To find where the minimum direct gap of Si (diamond) comes to 2.41 eV, within 0.02 eV, we vary the strain along [111] under uniaxial stress and calculate each setting with RPBE in SIESTA. Only the settings -3, -2, -1 and 0 % are available for calculation.

At -3 %, the calculation returns 2.20 eV. The search starts at an extreme setting, and the value there is too low. That leaves only one direction to go. Setting -1 % comes next and yields 2.42 eV. This one is within the tolerance, and the search finishes. An interpolation between the runs places exactly 2.41 eV near -1.09 %.